### Selecting from crystals that contain cadmium by minimum direct gap

Among 10 crystals that contain cadmium, we look for one whose minimum direct gap is 1.36 eV, allowing 0.08 eV. Each candidate's minimum direct gap is calculated in turn using HSE06@PBE in GPAW 26.7.0. The crystal structures had been relaxed beforehand with a different method, PBEsol. The mean atomic mass is already known for every candidate and is listed below:

| candidate | structure | mean atomic mass (u) |
|---|---|---|
| LiCd5O3F5 | R3m | 50.9 |
| Y2CdSe4 | spinel | 86.6 |
| AlCd2AgS4 | Pmn2_1 | 61.0 |
| ZnCdGeSnO6 | R3 | 46.5 |
| BeCd2HgTe4 | Pmm2 | 118.1 |
| Mg2ZnCdTe4 | P-42m | 92.1 |
| MgCd2O3 | P3m1 | 49.5 |
| CsCdN3O6 | R3 | 34.8 |
| Mg3Cd2O5 | Immm | 37.8 |
| ZnCdRh4O8 | F-43m | 51.2 |

Since earlier results for crystals that contain cadmium show that a higher mean atomic mass mostly comes with a smaller minimum direct gap, we choose the next candidate with this in mind. Beginning with Mg2ZnCdTe4, we find a minimum direct gap of 2.35 eV. The value is too high. A higher mean atomic mass should help, so we take BeCd2HgTe4, whose mean atomic mass is 118.1 u, and obtain 1.40 eV. This is the crystal we were looking for, so the search ends here after two runs.